Which of the films that contain magnesium has the target ionisation energy?

The aim is to find, among 12 films that contain magnesium, one whose ionisation energy is 5.168 eV to within 0.100 eV. Each candidate is calculated in turn with PBEsol, using VASP. We already have the band gap for all candidates from earlier calculations. Here they are:

| candidate | crystal structure | film | band gap (eV) |
|---|---|---|---|
| MgZnO2(010) | Pmc2_1 | 11.2 Å | 1.714 |
| MgTaNbO6(100) | P-42_1m | 4.7 Å | 3.061 |
| MgZnCdO3(11-20) | P3m1 | 8.3 Å | 1.198 |
| MgWO4(001) | P2/c | 4.9 Å | 4.422 |
| MgO(001) | rock salt | 4.2 Å | 3.415 |
| MgBeO2(11-20) | P3m1 | 13.5 Å | 3.476 |
| CaLi4MgSi2(11-20) | R3m | 6.7 Å | 0.203 |
| MgH2(100) | rutile | 20.1 Å | 3.047 |
| MgS2(11-20) | R-3m | 5.9 Å | 1.078 |
| MgScGaO4(11-20) | R3m | 6.6 Å | 3.238 |
| Mg3Se2S(100) | I-4m2 | 4.1 Å | 3.148 |
| MgZn2CdTe4(010) | Cm | 4.4 Å | 2.363 |

Past results for films that contain magnesium point the way: a larger band gap has mostly come with a higher ionisation energy, and the choice follows from that.

The search begins with MgScGaO4(11-20). Its ionisation energy is 5.917 eV. The value lies above the target, and MgZn2CdTe4(010), whose band gap of 2.363 eV is smaller, is tried next. The result is 5.496 eV. A linear estimate based on the last two results gives a band gap of roughly 1.681 eV. Among those left, MgZnO2(010) is closest at 1.714 eV. Its result is 5.204 eV. This is the crystal we were looking for, so the search stops here.